For HgSiBi2 (P3m1), the pressure required for a density of 8.721 g/cm³ within 0.050 g/cm³ is located by successive PBEsol runs in VASP 6.6.1. Calculations are available only at the following settings: 0, 1.5, 3, 4.5 and 6 GPa.

At 0 GPa, the initial calculation yields 7.919 g/cm³. The current value is too low. Since pressure raises the density, the next run uses 3 GPa and gives 8.454 g/cm³. Taking the last two results as linear gives about 4.5 GPa for the target. The nearest available setting is 4.5 GPa, with 8.691 g/cm³. This meets the target of 8.721 g/cm³ within tolerance, and the search stops.